Among 13 crystals that contain nitrogen, one with a band gap of 1.00 eV, within 0.20 eV, was to be found. Candidates were calculated one at a time with HSEsol in VASP. Structural relaxation had been carried out beforehand with PBE.

The following table lists the mean atomic mass of each candidate, as already known:

```
candidate    structure  mean atomic mass (u)
TiSi2GeN4O2         P1                    26
Sc2GaN3          P-3m1                    34
InBi2N3          P-3m1                    96
ScAl2N3             Cm                    23
Sc2AlInN4         P3m1                    36
ScGaN2            P3m1                    36
AlN           wurtzite                    20
YN           rock salt                    51
Sc2InN3           C2/m                    41
Sc2AlN3          P-3m1                    26
GaInSbN         P222_1                    80
Sc3GaN4          P-6m2                    33
ZnIn6GeN8         P3m1                    59
```

For crystals that contain nitrogen, a higher mean atomic mass has been found in earlier results to go mostly with a smaller band gap. The choice was guided by this. First, InBi2N3 was calculated, with a result of 0.00 eV. To bring the result up, GaInSbN was taken next, as its mean atomic mass of 80 u is lower. It gave 0.00 eV. Too low, so the search moved to a lower mean atomic mass, choosing ZnIn6GeN8 at 59 u. It gave 0.56 eV. From a straight line through the last two results, a mean atomic mass of about 42 u would be needed. Sc2InN3, with 41 u, is the closest of those left and gave 2.61 eV. A straight line through the last two results puts the target at a mean atomic mass of about 55 u. Of the candidates left, YN comes nearest (51 u), and it gave 1.05 eV. The tolerance is met, so this is the crystal that was being looked for.